**Dependence of the mean nearest-neighbour distance of CdSiSbN (P3m1) on pressure**

The aim was to find the pressure at which the mean nearest-neighbour distance of CdSiSbN (P3m1) reached 2.0720 Å, within 0.0005 Å. This was determined by calculations with r2SCAN in VASP. The calculations were restricted to 0, 0.5, 1 and 1.5 GPa, and no other settings were available.

Starting at 0 GPa, the calculation gave a value of 2.0748 Å. The current value was too high, and because pressure usually brings the atoms closer together, the search turned to the side this implied. At 0.5 GPa the result was 2.0717 Å. The value was within the tolerance, so the search concluded after two runs.